I looked for the biaxial strain in the (0001) plane that gives GaInSe2 (R3m) a mean nearest-neighbour distance of 2.621 Å, allowing 0.001 Å either way. The calculations use PBE+D3(BJ) in SIESTA. The available runs cover 0, +1, +2 and +3 % and nothing in between.

The run at 0 % comes out at 2.594 Å. With the value too low, I used what is known from physics: stretching a crystal usually moves its atoms apart. That pointed me to +2 %, and the run gave 2.612 Å. By a linear estimate from the last two runs, the target lies near +3.0 %. I run the closest available setting, +3 %, and get 2.621 Å. This lies close enough to the target of 2.621 Å, and I stopped after three runs.

Each run discussed in this entry appears in the following table, in the order it was made.

| strain (%) | mean nearest-neighbour distance (Å) |
|---|---|
| 0 | 2.594 |
| 2 | 2.612 |
| 3 | 2.621 |